Target: a minimum direct gap of 7.54 eV for BeO (wurtzite), within 0.01 eV. The shear strain between [0001] and [11-20] is varied, and each run is calculated with PBE in FLEUR MaX-R8.1. Before the calculations, each structure was relaxed with PBEsol. The available settings are limited to 0, +1.12, +2.25 and +3.38 %.

At 0 %, the first run yields 7.64 eV. With the value of the first run too high at the extreme setting, the search can proceed in one direction only. It continues with +2.25 %, giving 7.58 eV. A linear estimate from the last two runs gives about +3.8 %. The closest setting available is +3.38 %, which yields 7.54 eV. With the target of 7.54 eV met within tolerance, no further run is needed. The search took three runs.